The study seeks the strain along [001] under uniaxial stress at which Sc2O3 (C2/m) has an effective hole mass of 2.77 mₑ, within 0.01 mₑ. We run r2SCAN in VASP 6.6.1 to find it. Runs are available at -3.6, -2.4, -1.2 and 0 % and at no other setting.

The first run, at 0 %, gives 2.47 mₑ. With the first run at an end setting already too low, the search continues in the one direction left open. It tries -2.4 % and obtains 2.58 mₑ. The last step goes the right way but not far enough, so we continue to -3.6 %. It gives 2.77 mₑ. The run at -3.6 % gives 2.77 mₑ, which meets the target of 2.77 mₑ. The search takes three runs.

The following table records all runs of this study in the sequence in which we perform them.

```
strain (%)  hole mass (mₑ)
0                     2.47
-2.4                  2.58
-3.6                  2.77
```